Finding the strain along [0001] under uniaxial stress that gives MgZn3O4 (P3m1) a target transverse strain

Here the goal is a transverse strain of -0.283 % for MgZn3O4 (P3m1), to within 0.060 %, by adjusting the strain along [0001] under uniaxial stress. I did the calculations with PBEsol in VASP. The only settings I can do runs at are -2, -1, +1 and +2 %.

I started at -2 % and got 0.659 %.

The current value is too high. I went to -1 % because a crystal that is stretched in one direction usually shrinks across it, and that run returned 0.321 %.

From a linear estimate on the last two runs, the target should be at about +0.8 %. I went with +1 %, the nearest option, and it gives -0.322 %.

Since this is within the tolerance, I ended the search here.